Searching crystals of three elements for a target volume per atom

Calculations with the chgnet package at the CHGNet 0.3.0 level are applied to 9 crystals of three elements, one at a time, to find a crystal whose volume per atom is 11.56 Å³ within 0.50 Å³. The table below gives the mean atomic mass of each candidate, which is known beforehand.

| candidate | structure | mean atomic mass (u) |
|---|---|---|
| NaMnO2 | P-1 | 27.48 |
| CaNi4O8 | R-3m | 30.99 |
| VWO5 | Pmn2_1 | 44.97 |
| Pb3Se2S | P-3m1 | 135.27 |
| BaZnF4 | Cmc2_1 | 46.45 |
| Hf3TiS8 | I-42m | 69.98 |
| YNi2Ge2 | I4/mmm | 70.31 |
| Ga3In2N5 | R-3m | 50.88 |
| Ca3PbO | Pm-3m | 68.69 |

Among crystals of three elements, earlier results indicate that a higher mean atomic mass mostly goes together with a larger volume per atom, which served as a guide in selecting the next candidate.

CaNi4O8 is taken as the first candidate and yields 12.25 Å³. Because the last value is too high, NaMnO2 is chosen next for its lower mean atomic mass of 27.48 u, yielding 11.28 Å³. As this result meets the target within the tolerance, this crystal is the one being looked for, and the search was complete after two runs.